**Screening tungsten-doped crystals that contain nitrogen for a given change in volume per atom**

Question: which of 11 tungsten-doped crystals that contain nitrogen has a change in volume per atom of -0.733 %, within 0.050 %? The change in volume per atom is calculated with r2SCAN in the unnamed plane-wave code, one candidate at a time. The distance to the site's neighbours of each candidate is known from earlier calculations. The table lists them.

```
candidate	crystal structure	defect	mean distance to neighbours (Å)
TiMoN2	C2/m	W-doped, cell of 32 atoms	2.130
Ti2AlN	P6_3/mmc	W-doped, cell of 32 atoms	2.136
HfNb3Mo2N6	P3m1	W-doped, cell of 48 atoms	2.143
TiNb4N5	I4/mmm	W-doped, cell of 50 atoms	2.202
NbMoN2	P-6m2	W-doped, cell of 32 atoms	2.178
SiN2	Pa-3	W-doped, cell of 48 atoms	2.039
ZrN	rock salt	W-doped, cell of 32 atoms	2.284
HfNbCN	R3m	W-doped, cell of 28 atoms	2.231
Hf8CN4	R-3m	W-doped, cell of 52 atoms	2.219
Ta2Mo2CN	I-4m2	W-doped, cell of 30 atoms	2.151
Hf2InN	P6_3/mmc	W-doped, cell of 32 atoms	2.247
```

For tungsten-doped crystals that contain nitrogen, earlier results indicate that the change in volume per atom is mostly smaller where the distance to the site's neighbours is larger. The search uses this to decide which candidate to try.

The search starts with W-doped ZrN. The result is -1.188 %. Too low. Next is a crystal with a smaller distance to the site's neighbours, W-doped Hf2InN at 2.247 Å. Result: -1.218 %. W-doped Hf2InN goes against the rule of thumb. Its result is further from the target. The distance to the site's neighbours alone does not decide. The search continues. To raise the result, a candidate with a smaller distance to the site's neighbours was selected, namely W-doped Hf8CN4 (2.219 Å). It gave -0.699 %. This is the crystal searched for. The search ends.